**Searching among crystals with the zinc-blende structure for a target maximum zone-centre phonon frequency without LO shift**

We search 8 crystals with the zinc-blende structure for one whose maximum zone-centre phonon frequency without LO shift equals 309.65 cm⁻¹ within 6.00 cm⁻¹. Each candidate requires a calculation with MACE-MPA-0, carried out in MACE 0.3.16.

The table below lists the bulk modulus of every candidate, taken from earlier calculations.

| candidate | bulk modulus (GPa) |
|---|---|
| AlSb | 53.65 |
| ZnS | 70.89 |
| CdO | 89.21 |
| ZnSe | 57.67 |
| CdS | 51.40 |
| SiC | 217.34 |
| HgS | 48.41 |
| HgSe | 39.95 |

Earlier results for crystals with the zinc-blende structure show that those with a higher bulk modulus mostly have a higher maximum zone-centre phonon frequency without LO shift. This guides the choice of the next candidate. Starting with SiC, the maximum zone-centre phonon frequency without LO shift is found to be 744.58 cm⁻¹. The value is above the target, which points to a lower bulk modulus. Accordingly, CdO (bulk modulus 89.21 GPa) is calculated and gives 308.75 cm⁻¹. This crystal is therefore the one that was sought, and the search ends here.